The question is which of 12 crystals that contain beryllium has a minimum direct gap of 7.576 eV, within 0.300 eV. The minimum direct gap is calculated with PBE0@PBE in GPAW 26.7.0, one candidate at a time. The input structures had been relaxed with PBEsol. The mean atomic masses of all candidates are known in advance. They are shown below.

| candidate | mean atomic mass (u) |
|---|---|
| LiBeAs (P4/nmm) | 30 |
| BeF2 (P6_222) | 16 |
| BeCdSeS (R3m) | 58 |
| Be2Cd4Te5Se (Pmm2) | 99 |
| LiBeSb (P4/nmm) | 46 |
| Li2BeSiO4 (C222_1) | 14 |
| BeS (zinc blende) | 21 |
| BeSnAs2 (I-42d) | 69 |
| K2Be2SbAs (P-6m2) | 49 |
| BeTe (zinc blende) | 68 |
| BeCdSeS (P3m1) | 58 |
| Be4TeO7 (F-43m) | 23 |

Earlier results for crystals that contain beryllium show a trend. Those with a higher mean atomic mass mostly have a smaller minimum direct gap. This trend guides the choice of candidates.

First, LiBeAs is calculated. It gives 2.608 eV. This lies below the target. Next is Li2BeSiO4, whose mean atomic mass is lower, at 14 u. Its result is 8.351 eV. From a straight line through the last two results, the mean atomic mass should be about 16 u. BeF2, with 16 u, is the nearest one left. It gives 11.218 eV. BeF2 did not follow the tendency. Its result is further from the target. The mean atomic mass is not the whole story, and the search goes on. The next candidate, Be4TeO7, has a higher mean atomic mass, namely 23 u, since the last result was too high. Its value is 4.016 eV. By a straight line through the last two results, the target lies near a mean atomic mass of 20 u. The next candidate is BeS, with 21 u. It gives 7.515 eV. This crystal meets the target. No further candidates were checked.